# Search among lead-doped crystals for a crystal with a given change in volume per atom

This search looked for a crystal among 8 lead-doped crystals whose change in volume per atom was 2.4 % to within 0.1 %. Each candidate was calculated separately with r2SCAN+rVV10+SOC in the unnamed code. Values of distance to the site's neighbours for each candidate, taken from earlier calculations, were as follows.

```
candidate	crystal structure	defect	mean distance to neighbours (Å)
Al3Rh2Ru	P4/mmm	Pb-doped, cell of 24 atoms	2.663
AlAgS2	P3m1	Pb-doped, cell of 36 atoms	2.940
Bi3Te2S	P-3m1	Pb-doped, cell of 36 atoms	3.190
PtN2	Pa-3	Pb-doped, cell of 48 atoms	2.212
SnSe	rock salt	Pb-doped, cell of 32 atoms	3.031
SnO	P4/nmm	Pb-doped, cell of 32 atoms	2.358
GaAgO2	R-3m	Pb-doped, cell of 52 atoms	2.195
Ti3AlC	Pm-3m	Pb-doped, cell of 40 atoms	3.005
```

For lead-doped crystals, earlier results indicated that change in volume per atom mostly fell as distance to the site's neighbours rose, with a larger distance to the site's neighbours giving a smaller change in volume per atom. Candidates were chosen accordingly.

Starting with Pb-doped Al3Rh2Ru, the result was 3.3 %. The result was above the target, so the next candidate had a larger distance to the site's neighbours. This was Pb-doped AlAgS2 (2.940 Å), which gave 2.5 %. With a result within the tolerance around the target of 2.4 %, this crystal was taken as the match after two runs.